Among 9 crystals of space group Immm that contain selenium, I looked for one with a maximum zone-centre phonon frequency without LO shift of 268.56 cm⁻¹ (within 3.00 cm⁻¹), calculating candidates one by one with PBEsol in VASP.

The table below gives the volume per atom of the candidates, taken from earlier calculations.

```json
[
  {"candidate": "Ba5Se4S", "volume per atom (Å³)": 34.432},
  {"candidate": "Sr2PdSe3", "volume per atom (Å³)": 26.267},
  {"candidate": "Mg2SnSe3", "volume per atom (Å³)": 22.614},
  {"candidate": "Rb2PtSe2", "volume per atom (Å³)": 28.659},
  {"candidate": "Mg3Zn2Se5", "volume per atom (Å³)": 19.502},
  {"candidate": "Mg5Se4S", "volume per atom (Å³)": 19.636},
  {"candidate": "SnPb2Se2S", "volume per atom (Å³)": 26.837},
  {"candidate": "Ca5Se4S", "volume per atom (Å³)": 24.765},
  {"candidate": "Pb3SeS2", "volume per atom (Å³)": 26.613}
]
```

Earlier results for crystals of space group Immm that contain selenium show that those with a larger volume per atom mostly have a lower maximum zone-centre phonon frequency without LO shift, and this is used to guide the choice of candidates.

Starting with Ba5Se4S, the result is 191.48 cm⁻¹. The value is too low. Moving to a smaller volume per atom, the next candidate was Pb3SeS2, with 26.613 Å³, and it gave 203.66 cm⁻¹. Since the result is below the target, I chose a crystal with a smaller volume per atom, namely Mg3Zn2Se5 (19.502 Å³), which gave 267.59 cm⁻¹. With this result, the crystal sought has been found, after three runs.